The question is this. At what strain along [100] under uniaxial stress does the density of TaP (I4_1md) reach 11.453 g/cm³, within 0.009 g/cm³? We answer it with PBEsol calculations in GPAW. Runs are only possible at -4.5, -3, -1.5 and 0 %.

We start at 0 %. The result is 11.351 g/cm³. The current value is too low. It is known that stretching a crystal usually lowers its density. This points towards -1.5 %, which gives 11.406 g/cm³. From the last two runs, a linear estimate gives roughly -2.8 %. The closest setting we can use is -3 %. There the value is 11.458 g/cm³. The result falls within the tolerance. No further runs are needed.